The question here is at which biaxial strain in the (001) plane the maximum zone-centre phonon frequency without LO shift of GaN (zinc blende) reaches 520 cm⁻¹, within 1 cm⁻¹. I answered it with PBEsol calculations in the unnamed code. The set of possible settings is 0, +1, +2 and +3 %, and no others can be run.

The first run, at 0 %, gives 537 cm⁻¹. A value above the target at the end of the range leaves only one direction open. The run with +1 % comes next and gives 531 cm⁻¹.

A straight line through the last two runs reaches the target at about +2.8 %. The nearest available setting is +3 %. It gives 520 cm⁻¹. The target of 520 cm⁻¹ is met within the tolerance. The search took three runs.